The aim was to find the strain along [110] under uniaxial stress at which the volume per atom of Sr2ZrO4 (I4/mmm) reached 15.549 Å³, within 0.005 Å³. This was done with r2SCAN calculations in VASP. The calculations were restricted to the settings -0.5, 0, +0.5 and +1 %, and no other values were accessible.

A first run was made at 0 % and gave 15.519 Å³. Because stretching a crystal usually gives it more volume, and the value obtained so far was too low, the appropriate next setting was +1 %. It gave 15.585 Å³. A straight line through the last two runs reached the target at about +0.45 %. The nearest available setting was +0.5 %, which gave 15.552 Å³. This was within the tolerance, and the search ended there.